Thickness of a film with (001) faces and the electron affinity of Na3AsS4 (P-42_1c)

Problem: determine the thickness of a film with (001) faces that gives Na3AsS4 (P-42_1c) an electron affinity of 3.92 eV ± 0.01 eV. Method: HSE06@PBE, as run in GPAW. The structures were not relaxed with the method used here but were obtained earlier with PBE. The admissible settings are 7.2, 10.8, 14.4 and 18 Å, and no values between them are computed.

Starting at 7.2 Å, the calculation gives 3.68 eV. Since the first run sat at the end of the available range and fell short of the target, the remaining candidates all lie on one side. 14.4 Å is taken next and yields 3.87 eV.

Since the last step did not go far enough, the search proceeds to 18 Å, where the result is 3.92 eV. The result lies within the tolerance of the target value, and the search stops after three runs.